The thickness of a film with (010) faces is sought at which MgZn2O3 (Imm2) has a mean nearest-neighbour distance of 1.959 Å within 0.003 Å. Each run is a PBE calculation in the unnamed code. Calculations are available only at 4.9, 9.8, 14.7 and 19.6 Å.

A first run at 9.8 Å yields 1.942 Å. Too low, with no direction known from one run. A second run at 19.6 Å gives 1.967 Å. The results at 9.8 Å and 19.6 Å bracket the target. A run at 14.7 Å, between them, gives 1.959 Å. With 1.959 Å at 14.7 Å, the target is reached after three runs.